The aim is to identify one of 15 crystals that contain cadmium with a longitudinal speed of sound of 5.2 km/s, accurate to 0.2 km/s, and PBEsol calculations in VASP 6.6.1 are carried out candidate by candidate.

The table below lists the volume per atom of each candidate, taken from earlier calculations.

| candidate | volume per atom (Å³) |
|---|---|
| SrCd2Si2 (I4/mmm) | 21.932 |
| YCdAg2 (Heusler) | 20.208 |
| CdSnO3 (R32) | 12.965 |
| CdPd (P4/mmm) | 16.581 |
| CdSnTeSe (Pmm2) | 27.660 |
| BeCdTeSe (Pmm2) | 24.816 |
| CdAl2O4 (Imma) | 10.619 |
| MgZnCd4S6 (P3m1) | 23.476 |
| Mg3Zn2CdS6 (P3m1) | 21.766 |
| Mg4ZnCdO6 (P2/m) | 10.064 |
| Cd4Te2SeS (Cm) | 30.213 |
| In2CdS4 (spinel) | 22.847 |
| Ba3CdO4 (Pm-3m) | 18.993 |
| Zn3CdO4 (Cm) | 12.869 |
| Cd6Te5Se (Cm) | 33.186 |

For crystals that contain cadmium, earlier results show that the volume per atom and the longitudinal speed of sound mostly move in opposite directions, with a larger volume per atom usually coinciding with a lower longitudinal speed of sound, and the search made use of this.

1. Calculated first, YCdAg2 has a longitudinal speed of sound of 3.7 km/s.
2. The value lies below the target, which points to a candidate whose volume per atom is smaller. For Zn3CdO4, with 12.869 Å³, the result is 5.3 km/s.

As this result meets the target within the tolerance, this crystal is the one being looked for, and the search was complete after two runs.